Finding a wanted mean nearest-neighbour distance among crystals of four elements

Target: a mean nearest-neighbour distance of 1.9393 Å, within 0.0200 Å. The candidates are 9 crystals of four elements. Their mean nearest-neighbour distance is calculated one by one with WC in SIESTA. For all candidates, the mean atomic mass is known in advance. The values follow.

| candidate | structure | mean atomic mass (u) |
|---|---|---|
| HfZn2GeO6 | R3 | 48 |
| Ba2HfTiO6 | Fm-3m | 60 |
| MgCd2Se2S | P3m1 | 73 |
| Ge3TeSeS | Cm | 76 |
| Co2Pt2Si3Ge | Pm | 83 |
| TaCuRhRu | P4mm | 112 |
| CoNiAu2Sn4 | C2/m | 123 |
| Ba2LaSbO6 | C2/m | 63 |
| BaHfO2F2 | R3m | 64 |

The candidates are crystals of four elements. For such crystals of four elements, earlier results link a higher mean atomic mass with a larger mean nearest-neighbour distance in most cases. The choice relies on this link.

The opening candidate is Co2Pt2Si3Ge, with a result of 2.3093 Å. The result is above the target. So a crystal with a lower mean atomic mass comes next: HfZn2GeO6, at 48 u. It yields 1.9519 Å. The match is found. The search ends here, after two runs.